Target: a maximum atomic spin moment of 2.93 μB, within 0.06 μB. Candidates: 9 films that contain iron. Method: AM05 in SIESTA 5.4.2, one calculation at a time. The crystal structures were relaxed beforehand with a different method, PBEsol. Each candidate has a known density of states near the Fermi level from earlier work. The values are these:

<table>
<tr><th>candidate</th><th>crystal structure</th><th>film</th><th>DOS within 0.2 eV of the Fermi level (states/eV per atom)</th></tr>
<tr><td>FePt(110)</td><td>P4/mmm</td><td>7.6 Å</td><td>1.129</td></tr>
<tr><td>Fe3Ni2(100)</td><td>C2/m</td><td>11.3 Å</td><td>1.040</td></tr>
<tr><td>FeNiAs2(11-20)</td><td>–</td><td>7 Å, Fe at the surface</td><td>0.771</td></tr>
<tr><td>AlIn2Fe4(001)</td><td>–</td><td>10 Å, In at the surface</td><td>0.753</td></tr>
<tr><td>FeCo3(001)</td><td>C2/c</td><td>6.1 Å</td><td>1.015</td></tr>
<tr><td>Al3Fe4(001)</td><td>–</td><td>10 Å, Al at the surface</td><td>0.760</td></tr>
<tr><td>VAlFeCo(110)</td><td>F-43m</td><td>6.0 Å</td><td>0.850</td></tr>
<tr><td>FeNi(110)</td><td>P4/mmm</td><td>7.0 Å</td><td>1.059</td></tr>
<tr><td>Fe2Ni3Pt3(111)</td><td>–</td><td>8 Å, Pt at the surface</td><td>0.811</td></tr>
</table>

For films that contain iron, a higher density of states near the Fermi level mostly goes with a larger maximum atomic spin moment. We use this to pick the next candidate.

The first candidate is FeCo3(001). Its maximum atomic spin moment comes out at 2.70 μB. The last result is too low. So a crystal with a higher density of states near the Fermi level is next: FeNi(110), with 1.059 states/eV per atom. It gives 2.91 μB. The tolerance is met, so this is the crystal we wanted.